In this exercise, the volume per atom of 13 crystals of three elements is calculated candidate by candidate with r2SCAN in the unnamed code, until one is found at 10.4 Å³ within 0.8 Å³.

We have at our disposal the mean atomic mass of each candidate, listed in the table below.

| candidate | structure | mean atomic mass (u) |
|---|---|---|
| Zn3CdSe4 | Cm | 78 |
| RbIO3 | R3m | 52 |
| Ni2AgSn | Heusler | 86 |
| HgCdTe2 | R3m | 142 |
| MnZn6O8 | Fm-3m | 38 |
| LaYO3 | R32 | 55 |
| ZrTi3Ge2 | I4mm | 63 |
| Ti3AlGe | Pm-3m | 49 |
| BaZrSe3 | cubic perovskite | 93 |
| In3SbTe2 | Immm | 120 |
| Fe3Mo3Sn2 | P-6m2 | 87 |
| NbMoN2 | P-3m1 | 54 |
| Zn6Se5S | C2/m | 68 |

For crystals of three elements, earlier results indicate that the volume per atom is mostly larger where the mean atomic mass is higher. The choice of candidate is guided accordingly.

Starting with Ni2AgSn, we obtain 14.3 Å³.

Since the value is too high, the next candidate should have a lower mean atomic mass. We choose Zn6Se5S (68 u), which gives 18.4 Å³.

The rule of thumb fails for Zn6Se5S, whose result lies further from the target. Other factors besides the mean atomic mass must play a part. We continue the search. Since the value is too high, the next candidate should have a lower mean atomic mass. We choose MnZn6O8 (38 u), which gives 10.2 Å³.

The result matches the target of 10.4 Å³ within the tolerance, so this is the crystal we were looking for.